The aim is to find the pressure at which the volume per atom of Te (P3_121) reaches 31.057 Å³, within 0.200 Å³. This is determined by calculations with LDA in Quantum ESPRESSO. Calculations are available only at the following settings: 0, 1.5, 3, 4.5 and 6 GPa.

At 1.5 GPa, the first run yields 30.058 Å³. It is known that pressure lowers the volume per atom. As the value was too low, the search moved to 0 GPa, and the result was 31.072 Å³. The deviation from the target is within the tolerance. The search therefore ends. An interpolation between runs places exactly 31.057 Å³ at about 0.02 GPa.